Search over pressure for a target lattice parameter a of BaHfO2F2 (R3m)

The task was to determine at which pressure BaHfO2F2 (R3m) has a lattice parameter a of 3.817 Å to within 0.002 Å. I answered it with PET-OMAD-S runs in UPET 0.3.1. Calculations can be carried out at 0, 1.5, 3 and 4.5 GPa and at no other setting.

I started at 0 GPa and obtained 3.831 Å. The value so far is too high. Since pressure usually shortens the lattice parameters, I moved to 3 GPa, which gave 3.802 Å. A straight line through the last two runs reaches the target at about 1.4 GPa. The nearest available setting is 1.5 GPa, which gave 3.816 Å. The result lies within the tolerance of the target, so no further runs are needed.